# Finding the share of Ta replaced by Lu that gives Ta2O5 (Pmmn) a chosen lattice parameter a

At what share of Ta replaced by Lu does the lattice parameter a of Ta2O5 (Pmmn) come to 3.8973 Å, give or take 0.0040 Å? This search answers the question with PET-OMat-S calculations run in UPET 0.3.1. Runs are available at 0, 6.25, 12.5 and 25 % and at no other settings.

At 0 %, the starting point, the calculation yields 3.8655 Å. With the starting setting at the edge of what is available and its result below the target, the search can only proceed in one direction. It moves to 6.25 %, where the calculation returns 3.8856 Å. A straight line through the last two runs reaches the target at about 9.9 %. The nearest available setting is 12.5 %, which gives 3.8971 Å. With this result inside the tolerance, we stop after three runs.